I search 12 crystals that contain bismuth for a minimum direct gap of 0.401 eV, allowing 0.090 eV. One candidate at a time, I compute the minimum direct gap with PBE in the unnamed plane-wave code.

Earlier calculations give the formation energy of each candidate, as listed below.

```
candidate	structure	formation energy (eV/atom)
LaAl2BiO6	P-3m1	-2.46
LiZr2BiO6	P4/mmm	-2.42
V3Bi3N8	Pm	0.02
AlBiO3	cubic perovskite	-1.98
LaGa2BiO6	P-3m1	-1.98
Ca2NbBiO6	Amm2	-2.42
TlBiTe2	R-3m	-0.31
KBa4Bi3O	I4/mcm	-1.27
Al6BiSb5	P-4m2	-0.13
Bi2Sb2Te5Se	Cm	-0.20
ScBiO3	R32	-2.26
BaCdBiF	P4/nmm	-1.74
```

Among crystals that contain bismuth, a higher formation energy has mostly gone with a smaller minimum direct gap in earlier results, and this guides my choice.

The first candidate is KBa4Bi3O. Its minimum direct gap is 0.849 eV. Too high. I move to a higher formation energy and choose TlBiTe2 (−0.31 eV/atom), which gives 0.464 eV. The result is within the tolerance, so this is the crystal I wanted.